The aim is to identify, among 12 films that contain cobalt, one whose net spin moment per atom equals 1.175 μB within 0.040 μB. Each candidate is calculated separately in FLEUR using LDA (VWN). The structural parameters on which these values rest were obtained in an earlier relaxation with PBE. The following table lists the density of states near the Fermi level of the candidates, taken from previous calculations.

\begin{tabular}{lrrr}
\hline
candidate & crystal structure & film & DOS within 0.2 eV of the Fermi level (states/eV per atom) \\
\hline
Co2Pd(10-10) & CdI2 type & 11.4 Å & 1.1 \\
Co5Ni2(111) & – & 14 Å, Ni at the surface & 1.3 \\
Fe4Co(001) & I4/mmm & 21.4 Å & 1.0 \\
Co5Ir2(0001) & – & 14 Å, Ir at the surface & 1.1 \\
CoRh(11-20) & R-3m & 7.9 Å & 1.6 \\
Co5Pt2(111) & – & 14 Å, Pt at the surface & 1.1 \\
Co5Rh2(111) & – & 14 Å, Rh at the surface & 1.4 \\
FeCo(110) & CsCl type & 12.1 Å & 0.7 \\
Co4Rh(10-10) & – & 11 Å, Rh at the surface & 1.1 \\
CoPd3(111) & Cu3Au type & 4.5 Å & 1.6 \\
Fe5Co6Ni9(111) & – & 10 Å, Co at the surface & 1.0 \\
Fe3Co2(001) & – & 9 Å, Co at the surface & 1.5 \\
\hline
\end{tabular}

Earlier results for films that contain cobalt show that those with a higher density of states near the Fermi level mostly have a smaller net spin moment per atom. This trend guides the choice of the next candidate.

Co4Rh(10-10) is taken as the starting candidate, and its net spin moment per atom is found to be 1.452 μB.

That is too high, so the next candidate has a higher density of states near the Fermi level: Co5Ni2(111), at 1.3 states/eV per atom. It gives 1.358 μB.

Too high, so Co5Rh2(111) is tried next, with a higher density of states near the Fermi level of 1.4 states/eV per atom. Its result is 1.288 μB.

With the value too high, Fe3Co2(001) is chosen next for its higher density of states near the Fermi level of 1.5 states/eV per atom. The calculation returns 2.192 μB.

For Fe3Co2(001) the value moved in the wrong direction. This indicates that the density of states near the Fermi level does not fully determine the result, and the search goes on. With the value too high, CoRh(11-20) is chosen next for its higher density of states near the Fermi level of 1.6 states/eV per atom. The calculation returns 1.154 μB.

With this result inside the tolerance, the crystal sought has been found after five runs.